**Finding the biaxial strain in the (010) plane that gives TaCu3As2I2 (Cmm2) a target minimum direct gap**

Calculations with HSE06, done in PySCF, are used to find the biaxial strain in the (010) plane at which the minimum direct gap of TaCu3As2I2 (Cmm2) comes to 1.576 eV, within a tolerance of 0.010 eV. Structural relaxation was done beforehand, with PBEsol. For reference, the available settings are -1.5, -0.75, 0, +0.75 and +1.5 %, and no others.

A first run is made at 0 %. The result is 1.526 eV.

This is too low. One run does not show which way to go, so a second run is made at +1.5 %. It gives 1.595 eV.

A linear estimate from the last two runs puts the target near +1.09 %. The closest setting that can be used is +0.75 %, and it gives 1.571 eV.

This falls within the tolerance, so the search is complete.